### Screening crystals that contain sulfur for a specified minimum direct gap

Among 11 crystals that contain sulfur, a minimum direct gap of 0.86 eV (tolerance 0.07 eV) is sought. Each candidate is calculated in turn with LDA using PySCF. Structure relaxation was done separately, with PBE, before these calculations. The mean atomic mass of each candidate is already known and is listed below.

```
candidate	mean atomic mass (u)
Al2SeS (Pmn2_1)	41
Sn2SeS (Pmn2_1)	87
MgZn3S4 (P-43m)	44
Sc2ZrS2N2 (P-6m2)	39
SnSeS (Imma)	77
CdS (wurtzite)	72
ZnCd3S4 (P-43m)	66
Cd3SeS2 (P3m1)	80
CdS (NiAs type)	72
Na2S (antifluorite)	26
Cd4Se3S (P-43m)	90
```

Among crystals that contain sulfur, a higher mean atomic mass mostly goes with a smaller minimum direct gap, according to earlier results. The search uses this. Starting with SnSeS gives a minimum direct gap of 0.30 eV. This is too low, so the next candidate has a lower mean atomic mass: CdS (wurtzite), with 72 u. It gives 0.77 eV. Since the value is below the target, a candidate with a lower mean atomic mass follows: MgZn3S4, at 44 u. Result: 1.94 eV. Too high. The next choice is ZnCd3S4, whose mean atomic mass is higher at 66 u. It yields 0.89 eV. The target value 0.86 eV is met by this crystal, and the search stops.